Biaxial strain in the plane normal to [001] required for a given energy above the undeformed crystal of Cu3N (Pm-3m)

Calculations with LDA in the unnamed plane-wave code determine which biaxial strain in the plane normal to [001] brings the energy above the undeformed crystal of Cu3N (Pm-3m) to 9 meV/atom, within 1 meV/atom. For this search, runs are limited to +0.6, +1.2, +1.8 and +3 %.

Run 1 is made at +1.2 %. Result: 4 meV/atom. The current value is too low. Since the energy rises as the crystal is deformed further, the next run moves to +3 %, which gives 23 meV/atom.

The runs at +1.2 % and +3 % lie on either side of the target. A run at +1.8 %, between them, yields 9 meV/atom. The result matches 9 meV/atom within the tolerance. The search ends here.

All runs are collected in the following table in chronological order.

| strain (%) | energy above the undeformed crystal (meV/atom) |
|---|---|
| 1.2 | 4 |
| 3 | 23 |
| 1.8 | 9 |